For GaN (zinc blende), the mean nearest-neighbour distance depends on the share of N replaced by P. Runs with PBE in Quantum ESPRESSO 7.5 find the share of N replaced by P that gives 2.14 Å, within 0.02 Å. The available settings are 0, 25, 50, 75 and 100 %. No other setting can be run.

Start at 75 %. The run gives 2.18 Å. The result lies above the target. A second run at 25 % is needed to find the direction. It gives 2.06 Å. From the last two runs, a straight line puts the target at about 58 %. At 50 %, the closest setting, the run gives 2.13 Å. At 50 %, the result is 2.13 Å. The target is met after three runs.